# Finding the biaxial strain in the (0001) plane at which MgSiO3 (R3c) reaches a set band gap

For MgSiO3 (R3c) I look for the biaxial strain in the (0001) plane that brings the band gap to 5.4 eV, give or take 0.1 eV, using RPBE in SIESTA. Before these calculations I had relaxed all crystal structures with PBE. The settings available to me are -2.4, -1.2, 0, +1.2 and +2.4 %, and no others.

Starting point: 0 %, giving 5.0 eV. That is too low, and one run does not tell me which way to move, so I try −1.2 % next. It gives 5.2 eV. A straight line through the last two runs reaches the target at about −2.4 %. The nearest available setting is −2.4 %, which gives 5.4 eV. Close enough to 5.4 eV. I stop the search after three runs.